**Search among crystals of two elements for a target band gap**

Which of 15 crystals of two elements has a band gap of 1.47 eV, within 0.20 eV? The band gap is calculated with r2SCAN+rVV10 in the unnamed plane-wave code, one candidate at a time.

Candidates listed with their known mean atomic mass:

| candidate | structure | mean atomic mass (u) |
|---|---|---|
| SiS2 | 2H-MoS2 type | 30.74 |
| GaN | zinc blende | 41.87 |
| As2O3 | P2_1/c | 39.57 |
| MgO | Pm-3n | 20.15 |
| TiO2 | Pbca | 26.62 |
| MoSi2 | I4/mmm | 50.71 |
| TeS2 | CdI2 type | 63.91 |
| SiO2 | P4_12_12 | 20.03 |
| CrN | Pmmn | 33.00 |
| NiCl2 | R-3m | 43.20 |
| WS2 | 2H-MoS2 type | 82.65 |
| LiH | zinc blende | 3.97 |
| HgF2 | fluorite | 79.53 |
| YCl | R-3m | 62.18 |
| HgF | I4/mmm | 109.79 |

Within crystals of two elements, earlier data link a higher mean atomic mass with a smaller band gap in most cases. This guides the choice, and the rule is not applied beyond crystals of two elements. Starting with WS2, the calculated band gap is 1.13 eV. Below target, so a lower mean atomic mass is needed. HgF2, at 79.53 u, gives 1.44 eV. The value lies within the tolerance, so this crystal is the answer to the search.